### Among crystals of space group P-4m2, a crystal with a given lattice parameter a

Here 14 crystals of space group P-4m2 are searched for a lattice parameter a of 3.5107 Å, within 0.0600 Å, with one candidate at a time calculated by EAM in LAMMPS.

The table below lists the mean atomic mass, already known, for each candidate.

| candidate | mean atomic mass (u) |
|---|---|
| FeNi3Pt4 | 127 |
| FeCo3Cu3W | 76 |
| Fe3Co2Ni7 | 58 |
| Fe4Ni7Pt5 | 101 |
| FeCo2Ni4Pd | 64 |
| FeCo3Ni3Pt | 75 |
| Cu2Ag3Au3 | 130 |
| FeCo3Pt4 | 127 |
| TaPt2W5 | 186 |
| W7Mo | 173 |
| Fe2Co3Ni3 | 58 |
| Fe3Co2Pt7 | 138 |
| Cu7Ag2Pt3 | 104 |
| Fe2Co3Pd3 | 76 |

Earlier results for crystals of space group P-4m2 show that those with a higher mean atomic mass mostly have a larger lattice parameter a, which guides the choice among these candidates.

Calculated first, TaPt2W5 gives 5.1296 Å. That is too high, so a crystal with a lower mean atomic mass comes next: Fe3Co2Ni7, whose mean atomic mass is 58 u. It gives 3.5453 Å. Since this is within the tolerance of the target value, this crystal is the one that was looked for, found after two runs.